The study searches 16 crystals that contain aluminium for one with a minimum direct gap of 1.611 eV, within 0.100 eV. We compute the minimum direct gap for one candidate after another, using revPBE in Quantum ESPRESSO.

The following table lists the mean atomic mass, known beforehand for every candidate.

```
candidate  structure  mean atomic mass (u)
Ca2TaAlO6     P4/mmm                    38
GaAlP2          P3m1                    40
Al2GaN3         P3m1                    28
TaAlSn2O6     P4/mmm                    54
Al3SbAsP        P3m1                    51
AlN        rock salt                    20
YAl2GaN4       P-42m                    34
ScAl2N3         P3m1                    23
ZnAl2Se4      spinel                    62
CdAl2O4       spinel                    33
Al5InN6          R32                    28
TaAlGe2O6     P4/mmm                    45
YAl2N3          P3m1                    31
ScAl2GaN4      P-42m                    28
Al2GaInN4      P-42m                    37
ZnAl2O4       spinel                    26
```

Earlier results for crystals that contain aluminium show that those with a higher mean atomic mass mostly have a smaller minimum direct gap. This guides the choice of candidates.

Al2GaInN4 comes first and gives 1.752 eV.

Too high. The next candidate, Ca2TaAlO6, has a higher mean atomic mass (38 u) and yields 2.452 eV.

The result for Ca2TaAlO6 moves away from the target, against the rule of thumb, so the mean atomic mass is not all that counts. The search goes on. Since the value lies above the target, we choose a higher mean atomic mass and calculate TaAlGe2O6 (45 u), which gives 1.441 eV.

From a linear estimate, the target lies at a mean atomic mass of about 44 u. Among the candidates left, GaAlP2 is closest with 40 u, giving 1.550 eV.

With this result the search finds its crystal and stops after four runs.